Locating a prescribed formation energy within crystals that contain aluminium

The task is to find a crystal with a formation energy of −2.3266 eV/atom, within 0.1000 eV/atom, among 13 crystals that contain aluminium. Each candidate is calculated separately with PBE in VASP.

The volume per atom of each candidate has been calculated before. The table that follows reports these results.

\begin{tabular}{lrr}
\hline
candidate & structure & volume per atom (Å³) \\
\hline
ScAlGaBiO6 & R3 & 11.27 \\
Li2Al3AgO6 & C2/m & 9.48 \\
Er4V4Al7 & I4/mmm & 19.61 \\
YTaNbAlO8 & P2 & 11.76 \\
NbAl9W2 & P-1 & 15.46 \\
Ta2Al9W & Fmmm & 15.68 \\
Al2Ga3As4P & Cm & 23.07 \\
Sc2AlGaP4 & P4/mmm & 18.22 \\
AlAgSeO & R3m & 19.47 \\
BeAl2Ni3 & Cmmm & 11.14 \\
Al2Cu3Rh3 & R-3m & 13.64 \\
MgHfAl2O6 & R32 & 9.61 \\
NdAl3Ni & Pm-3m & 18.19 \\
\hline
\end{tabular}

Earlier results for crystals that contain aluminium show that those with a larger volume per atom mostly have a higher formation energy. This trend guides the choice of the next candidate.

A first calculation for Al2Ga3As4P gives a formation energy of −0.4153 eV/atom.

Too high a result points to a crystal with a smaller volume per atom. The choice is NbAl9W2, with 15.46 Å³. It yields −0.2298 eV/atom.

Against the rule of thumb, NbAl9W2 lies further from the target than before. The volume per atom is therefore not the only influence. The search goes on. Since the value is too high, the next candidate should have a smaller volume per atom. For Li2Al3AgO6 (9.48 Å³), the result is −2.3466 eV/atom.

This lies within the tolerance. This crystal is the one that was sought.